Searching among crystals of space group Cm for a given Young's modulus

There are 12 crystals of space group Cm to choose from. We want one whose Young's modulus is 38 GPa, within 4 GPa, and we calculate one candidate at a time with SevenNet-l3i5+D3(BJ) in SevenNet.

Earlier calculations give the mean nearest-neighbour distance of each candidate. The table below lists these values.

| candidate | mean nearest-neighbour distance (Å) |
|---|---|
| Y2SiGeO7 | 1.79 |
| Ga3In3Se4S2 | 2.50 |
| Cs3Rb5O4 | 2.77 |
| MgZn4CdTe6 | 2.67 |
| ScInTe3 | 2.89 |
| AlGa2As3N6 | 1.88 |
| Bi2Sb2Te3Se3 | 2.90 |
| Sb6Te6Se2S | 2.92 |
| Y3AlGa2N6 | 2.01 |
| Al3In3Se4S2 | 2.48 |
| Y2HfTiO7 | 1.95 |
| AlInO3 | 1.90 |

In earlier results for crystals of space group Cm, crystals with a larger mean nearest-neighbour distance mostly show a lower Young's modulus. The choice of candidate follows this trend.

We start the search with Y2SiGeO7 and obtain 132 GPa.

The value is above the target. We therefore choose MgZn4CdTe6, which has a larger mean nearest-neighbour distance of 2.67 Å, and obtain 40 GPa.

That value is near enough to the target, and we stop here with this crystal.